**Screening crystals that contain oxygen for a given minimum direct gap**

The search looks among 8 crystals that contain oxygen for one with a minimum direct gap of 2.11 eV, within 0.09 eV. Each candidate is calculated in turn with PBE+D4 in VASP. Structure relaxation was done earlier, with PBEsol. The mean atomic mass of each candidate is already known. It is listed below.

```
candidate	structure	mean atomic mass (u)
TlCu7O4	C2/m	59
MgAl4HgO8	F-43m	33
Au2O3	Fdd2	88
LaAl2BiO6	R32	50
AlInO3	P6_3/mmc	38
SiO2	P1	20
MgZnCd2O4	Pm	47
MgZnO2	P4/mmm	30
```

Among crystals that contain oxygen, a higher mean atomic mass mostly goes with a smaller minimum direct gap, according to earlier results. The search made use of this. The first calculation, for MgZnO2, gives 2.92 eV. This lies above the target. A higher mean atomic mass is needed. MgZnCd2O4 has 47 u and gives 0.59 eV. By a linear estimate, the target lies at a mean atomic mass of about 36 u. The nearest candidate left is AlInO3 (38 u). It gives 2.71 eV. Of the values computed in three runs, the one for AlInO3 (2.71 eV) came closest. By those results and the search rule, the wanted crystal should have a mean atomic mass between 38 u and 47 u. No untried candidate falls there, so the search ends without a result.